The target here is a minimum direct gap of 0.76 eV for InP (wurtzite), accepted within 0.01 eV. Runs at different values of the strain along [0001] under uniaxial stress are calculated with RPBE in ABINIT 10.8.3 until one meets it. The calculations start from structures that were relaxed earlier with PBEsol. Runs are available only at the following settings: 0, +1.2, +2.4 and +3.6 %.

The starting point is +2.4 %, and the result there is 0.66 eV.

The result lies below the target. With only one run, the direction is not yet known, so the next run is placed at +1.2 %. It gives 0.76 eV.

This value matches 0.76 eV within the tolerance, which ends the search.